Zr3HfO8 (Amm2) and its band gap: a scan of biaxial strain in the (001) plane

This entry records a search for the biaxial strain in the (001) plane that brings the band gap of Zr3HfO8 (Amm2) to 3.964 eV, with a tolerance of 0.020 eV. Each run uses PBE in VASP. Calculations are available only at -0.75, 0, +0.75 and +1.5 %.

At 0 %, the first calculation gives 4.120 eV. This lies above the target. To establish the direction, a second run is carried out at -0.75 %, which gives 4.184 eV.

A straight line through the last two runs reaches the target at about +1.83 %. The nearest available setting is +1.5 %, which gives 3.829 eV. A linear estimate from the last two runs puts the target at roughly +0.64 %. The closest setting available is +0.75 %, and it gives 3.973 eV. As this is within the tolerance around the target, the search ends.